The target was a basal-plane phonon-limited resistivity at 300 K of 39.26 μΩ cm, within 1.00 μΩ cm, among 9 crystals of two elements. Calculations used r2SCAN in the unnamed code, one candidate at a time. Values of Drude plasma energy for all candidates were available from earlier calculations and are tabulated below.

```
candidate         Drude plasma energy (eV)
AgPt5 (P4/mmm)                        6.08
TaB2 (I4_1/amd)                       8.90
InAu5 (R32)                           7.65
Zr2Ni (I4/mcm)                        3.07
NiSe (NiAs type)                      4.99
AlCu3 (I4/mmm)                        8.64
Nb3In (P4/mmm)                        3.87
Ag2O (CdI2 type)                      4.57
CdPd (WC type)                        6.81
```

Earlier results for crystals of two elements showed that those with a higher Drude plasma energy mostly had a lower basal-plane phonon-limited resistivity at 300 K. This trend guided the choice of candidates.

The search began with Zr2Ni, which gave 74.53 μΩ cm.

Since the value exceeded the target, AgPt5 was chosen for its higher Drude plasma energy of 6.08 eV. Its result was 13.87 μΩ cm.

A straight line through the two latest results set the target near a Drude plasma energy of 4.82 eV, so NiSe, at 4.99 eV, was calculated next. It gave 38.59 μΩ cm.

With this result inside the tolerance, the crystal was identified and no further candidates were examined. The search used three runs.